We want the biaxial strain in the (0001) plane at which the density of ScAu2BiO4 (P-3m1) comes to 9.10 g/cm³, give or take 0.02 g/cm³. Calculations with SevenNet-l3i5 in SevenNet 0.13.0 should tell us. For this study, runs are limited to -1.5, -0.75, 0, +0.75 and +1.5 %, with nothing in between.

First up is +0.75 %, giving 8.94 g/cm³.

So far the result is too low. We know that stretching a crystal usually lowers its density, so that points to -0.75 % as the next setting. It gives 9.10 g/cm³. That is inside the tolerance, so the search stops here after two runs.